The aim here is a minimum direct gap of 4.766 eV for Sr2MgWO6 (I4/m), to within 0.005 eV, by adjusting the biaxial strain in the (001) plane. Each trial is a calculation with HSE06@PBE in GPAW 26.7.0. The crystal structures used here had been relaxed beforehand with a different method, PBE. It helps to keep in mind that the calculations cover just -1, 0, +1 and +2 %, and nothing beyond these settings.

A first calculation at −1 % yields 4.868 eV.
The first run already used a setting at one end of the available range, and its result came out too high. That leaves only settings on one side to try, so the next run uses +1 %. It gives 4.788 eV.
Following a straight line through the latest two runs leads to roughly +1.6 %. At +2 %, the closest setting, the value is 4.768 eV.
The value now falls within the accepted range around the target, so the search is complete after three runs.